This entry seeks the pressure at which LuYN2 (P-3m1) has a band gap of 0.217 eV. A deviation of 0.010 eV is accepted. The runs use r2SCAN in VASP. The permitted settings are 0, 4, 8, 12 and 16 GPa. Runs at other settings are not possible.

Run one is at 0 GPa. It gives 0.403 eV.

The opening run used the extreme setting at one end. Its value lay above the target. The remaining candidates all lie on one side of it. Of these, 4 GPa comes next. It yields 0.340 eV.

A linear estimate from the last two runs puts the target near 11.8 GPa. The run is made at 12 GPa, the closest setting. The result is 0.220 eV.

This value counts as a match for the target of 0.217 eV. The search ends here.